Which of 11 crystals of space group P3m1 has an elastic constant C12 of 34.21 GPa, within 0.80 GPa? The elastic constant C12 was calculated for one candidate at a time with WC in SIESTA 5.4.2.

Values of the volume per atom from earlier calculations are available for all candidates and are shown in the table.

| candidate | volume per atom (Å³) |
|---|---|
| Mg2HgTe2Se | 31.90 |
| In2AsP | 27.12 |
| GeSn | 29.34 |
| Zn3CdSeS3 | 21.61 |
| Zn2TeS | 23.37 |
| MgHgTe2 | 34.84 |
| Al2SbAs | 26.38 |
| CdHgSeS | 27.35 |
| Ga2AsP | 21.76 |
| CuAsS2 | 18.11 |
| B2SbAs | 16.10 |

Earlier results for crystals of space group P3m1 show that those with a larger volume per atom mostly have a lower elastic constant C12. This tendency guides the choice of the next candidate. The first candidate is In2AsP, whose elastic constant C12 comes out as 45.75 GPa. As the result exceeds the target, the search moves to a larger volume per atom. The next candidate, MgHgTe2 (34.84 Å³), yields 32.60 GPa. Linear estimate from the last two points: target at a volume per atom of about 33.89 Å³. Closest remaining candidate: Mg2HgTe2Se, at 31.90 Å³. Result: 34.34 GPa. The result falls within the tolerance, so this crystal is the one that was looked for, and the search ends after three runs.